Screening crystals of space group R-3m by minimum direct gap

We searched 11 crystals of space group R-3m for one with a minimum direct gap of 3.449 eV, within 0.040 eV, computing the minimum direct gap of each candidate in turn with PBE0 in the unnamed plane-wave code. The geometries used here come from earlier relaxations with PBE. Below, each candidate is shown with its known mean atomic mass.

| candidate | mean atomic mass (u) |
|---|---|
| ZrGeN2 | 48.0 |
| Sc3GaN4 | 32.6 |
| GeC | 42.3 |
| ScAlN2 | 25.0 |
| Sc3BN4 | 25.2 |
| MgS2 | 29.5 |
| Pb4SeS3 | 125.5 |
| ScInN2 | 46.9 |
| InCuO2 | 52.6 |
| Sc3AlN4 | 27.2 |
| ScGaN2 | 35.7 |

In earlier results for crystals of space group R-3m, the minimum direct gap was mostly smaller where the mean atomic mass was higher. The search uses this as a guide. Starting with Sc3AlN4, we obtain 3.391 eV. Since the result is too low, we chose ScAlN2, whose mean atomic mass is lower at 25.0 u, and obtained 3.450 eV. The target, 3.449 eV, is thus matched within the tolerance, and the search ends with this crystal after two runs.